**Searching over the thickness of a film with (001) faces for a wanted density of states near the Fermi level of VNi2 (Immm)**

Here we search for the thickness of a film with (001) faces that gives VNi2 (Immm) a density of states near the Fermi level of 1.11 states/eV per atom, to within 0.04 states/eV per atom. The calculations are done with PBEsol, using VASP. The settings available to us are limited to 3.8, 7.5, 11.3 and 15 Å, so the search has to stay within these values.

As a starting point we choose 3.8 Å, and the calculation gives 2.02 states/eV per atom.

With 7.5 Å, the next run gives 1.42 states/eV per atom. We chose this setting because the first run, made at one end of the range, gave a value that was too high, which leaves only the settings on one side.

The last step went the right way but not far enough, so the next run is at 11.3 Å, further on. It gives 1.20 states/eV per atom.

The value moved toward the target without reaching it. The next run goes further, to 15 Å, and gives 1.09 states/eV per atom.

Because this is within the tolerance, the search is finished after four runs.

To keep track of the steps, all runs are collected here in the order they were carried out.

| thickness (Å) | DOS within 0.2 eV of the Fermi level (states/eV per atom) |
|---|---|
| 3.8 | 2.02 |
| 7.5 | 1.42 |
| 11.3 | 1.20 |
| 15 | 1.09 |